This search covers 12 films with (11-20) faces that contain selenium. The target is a density of states near the Fermi level of 0.550 states/eV per atom, within 0.030 states/eV per atom, calculated with PBEsol in GPAW 26.7.0 for one candidate at a time.

Earlier calculations give the mean nearest-neighbour distance of each candidate, listed below.

| candidate | crystal structure | film | mean nearest-neighbour distance (Å) |
|---|---|---|---|
| CrCuSe2(11-20) | R3m | 5.5 Å | 2.37 |
| CrFeTeSe(11-20) | P3m1 | 7.7 Å | 2.43 |
| PdTeSe(11-20) | P3m1 | 7.8 Å | 2.55 |
| Cd2SnTeSe2(11-20) | P3m1 | 6.3 Å | 2.73 |
| Fe2TeSe(11-20) | P-6m2 | 7.8 Å | 2.41 |
| Y2SeC(11-20) | R-3m | 5.6 Å | 2.49 |
| TaInSe2(11-20) | P-6m2 | 8.5 Å | 2.63 |
| GaIn2Te2Se(11-20) | P3m1 | 6.3 Å | 2.77 |
| PtTeSe(11-20) | P3m1 | 7.8 Å | 2.51 |
| ZnCuSe2(11-20) | R3m | 5.8 Å | 2.34 |
| ZrHfSe4(11-20) | R-3m | 9.9 Å | 2.62 |
| MnCdSeS(11-20) | R3m | 7.6 Å | 2.47 |

Within films with (11-20) faces that contain selenium, earlier data show that crystals with a larger mean nearest-neighbour distance mostly have a lower density of states near the Fermi level. This is used to direct the search. The calculation for Y2SeC(11-20), the first candidate, gives a density of states near the Fermi level of 0.595 states/eV per atom. As the value is above the target, PtTeSe(11-20) is tried next, having a larger mean nearest-neighbour distance (2.51 Å). It yields 0.663 states/eV per atom. The result for PtTeSe(11-20) does not follow the rule of thumb and lies further from the target. Factors other than the mean nearest-neighbour distance must matter, so the search is continued. Since the result is too high, PdTeSe(11-20) is chosen next for its larger mean nearest-neighbour distance of 2.55 Å. The result is 0.543 states/eV per atom. This matches the target of 0.550 states/eV per atom within the tolerance, so the search is complete.